## Selecting from crystals that contain sulfur by their minimum direct gap

Here we search among 9 crystals that contain sulfur for one with a minimum direct gap of 0.181 eV, within 0.020 eV. Each candidate is calculated in turn with rev-vdW-DF2 in VASP. Before starting, we gather the mean nearest-neighbour distances of the candidates from earlier calculations, as shown in the table below.

```json
[
  {"candidate": "TiSn4Se2S8", "structure": "P3m1", "mean nearest-neighbour distance (Å)": 2.584},
  {"candidate": "AsSI", "structure": "Pnma", "mean nearest-neighbour distance (Å)": 2.524},
  {"candidate": "ZrPtS4", "structure": "P2/m", "mean nearest-neighbour distance (Å)": 2.460},
  {"candidate": "Ge3PbSe2S2", "structure": "Imm2", "mean nearest-neighbour distance (Å)": 2.623},
  {"candidate": "Bi6Te3Se4S2", "structure": "P-1", "mean nearest-neighbour distance (Å)": 2.895},
  {"candidate": "Ge4Se3S", "structure": "Pmm2", "mean nearest-neighbour distance (Å)": 2.493},
  {"candidate": "GeBi2Te2S2", "structure": "R3m", "mean nearest-neighbour distance (Å)": 2.856},
  {"candidate": "ZnPb4Se4S", "structure": "I4mm", "mean nearest-neighbour distance (Å)": 2.771},
  {"candidate": "Bi2Te2S", "structure": "R-3m", "mean nearest-neighbour distance (Å)": 3.031}
]
```

Earlier results for crystals that contain sulfur show that those with a larger mean nearest-neighbour distance mostly have a smaller minimum direct gap, and we use this to guide the choice.

Starting with AsSI, we get 1.487 eV. The value is too high. Bi2Te2S has a larger mean nearest-neighbour distance, namely 3.031 Å, so it comes next, giving 0.174 eV. This crystal meets the target of 0.181 eV within the tolerance, which ends the search after two runs.